Which of 10 crystals that contain oxygen has a density of states at the Fermi level of 0.658 states/eV per atom, within 0.020 states/eV per atom? We calculate density of states at the Fermi level for one candidate at a time, at the PBE level with CP2K 2026.2. Previously calculated values of the volume per atom for all candidates are collected in the table that follows.

| candidate | structure | volume per atom (Å³) |
|---|---|---|
| HfNbPb2O6 | P4/mmm | 13.927 |
| InAg3O2 | R-3m | 20.229 |
| TaO2 | rutile | 11.781 |
| TiNbO4 | Cmmm | 11.367 |
| Ba2TiPbO6 | P4/mmm | 15.029 |
| BaReO3 | P6_3/mmc | 15.605 |
| KLaRuO4 | I4mm | 13.917 |
| GaInCuO4 | R3m | 12.227 |
| SrSc2NbO6 | R32 | 13.139 |
| Ba2TiRuO6 | Fm-3m | 13.254 |

Guided by earlier results for crystals that contain oxygen, in which a larger volume per atom mostly accompanies a lower density of states at the Fermi level, the search picks candidates accordingly. For TaO2, the first candidate, the calculated density of states at the Fermi level is 0.414 states/eV per atom. Since the value is too low, TiNbO4 is tried next, having a smaller volume per atom of 11.367 Å³. It yields 0.670 states/eV per atom. The result matches the target of 0.658 states/eV per atom, so this crystal is the one sought.